Target: a lattice parameter a of 7.6364 Å (within 0.0020 Å) for YTaW4 (F-43m). The share of W replaced by Mo is varied and each setting is calculated with PBE in SIESTA. Calculations are available only at 0, 25, 50, 75 and 100 %.

A first calculation at 100 % yields 7.6246 Å.

A value below the target at the end of the range leaves only one direction open. The run with 75 % comes next and gives 7.6357 Å. This satisfies the tolerance. No more settings are tried.